Which of 10 films with (110) faces has an ionisation energy of 5.32 eV, within 0.08 eV, is settled here by calculating the candidates one after another with PBE in VASP 6.6.1.

Values of the band gap, known from earlier calculations, are collected below for all candidates.

```
candidate       crystal structure                     film  band gap (eV)
Li2Se(110)           antifluorite                   17.0 Å            3.1
Cd3TeSe2(110)                   –  13 Å, Te at the surface            0.9
CdS(110)              zinc blende                   18.7 Å            1.3
InN(110)              zinc blende                    5.3 Å            0.6
YSc2In2N5(110)               I4mm                    9.4 Å            0.4
SnSe2(110)                  I-42d                    8.9 Å            1.3
SiSe2(110)                  I-42d                    8.5 Å            1.9
LiCdAs(110)          half-Heusler                   11.2 Å            0.4
TlI(110)                rock salt                    7.6 Å            1.9
LiGaO2(110)                P4/mmm                    4.2 Å            1.2
```

Earlier results for films with (110) faces show that those with a larger band gap mostly have a higher ionisation energy. This guides the choice among the candidates.

For TlI(110), the first candidate, the ionisation energy comes out as 5.20 eV.

Too low a result points to a larger band gap, and Li2Se(110), at 3.1 eV, is calculated next, yielding 5.27 eV.

Here the tolerance is met, and this crystal is the one that was looked for.